Looking among crystals of space group P-6m2 for a given density

The question is which of 10 crystals of space group P-6m2 has a density of 8.3 g/cm³, within 0.1 g/cm³. We calculate the density one candidate at a time, with PBE in GPAW. We already know the mean atomic mass of all candidates, as follows.

| candidate | mean atomic mass (u) |
|---|---|
| Sr2AgAuP2 | 90.3 |
| Au6TeC | 165.2 |
| AlWC2 | 58.7 |
| Y2NiSnS6 | 54.8 |
| Zr4AlGeC2 | 61.1 |
| Ag6TeC | 98.4 |
| Al2AgSn2Sb | 86.8 |
| BaSrZn2Ge2 | 83.5 |
| Mn4AsP3 | 48.4 |
| Cu6TeC | 65.1 |

We are guided by earlier results for crystals of space group P-6m2, in which those with a higher mean atomic mass mostly show a higher density.

The first candidate is Sr2AgAuP2, and its density comes out as 6.3 g/cm³. We are below the target, so we move to a higher mean atomic mass and take Ag6TeC (98.4 u). The result is 8.3 g/cm³. With this crystal the target of 8.3 g/cm³ is met, and the search ends after two runs.